### Target minimum direct gap for ZrHfO4 (Pmmn): search over biaxial strain in the (001) plane

The aim is to find the biaxial strain in the (001) plane at which ZrHfO4 (Pmmn) has a minimum direct gap of 4.26 eV, to within 0.02 eV. Calculations use PBE in VASP. Only the settings -1.6, -0.8, 0, +0.8 and +1.6 % can be computed, and the search is restricted to them.

The first run, at +1.6 %, gives 4.00 eV.
Run one was made at the edge of the available settings. Its value was too low, which leaves settings on one side only. Setting 0 % comes next and gives 4.21 eV.
Going further in the same direction, the run at -0.8 % gives 4.26 eV.
That meets the target of 4.26 eV within the tolerance. The search ends after three runs.

The table below lists all runs described above, in the order in which they were made.

```json
[
  {"strain (%)": 1.6, "minimum direct gap (eV)": 4.00},
  {"strain (%)": 0, "minimum direct gap (eV)": 4.21},
  {"strain (%)": -0.8, "minimum direct gap (eV)": 4.26}
]
```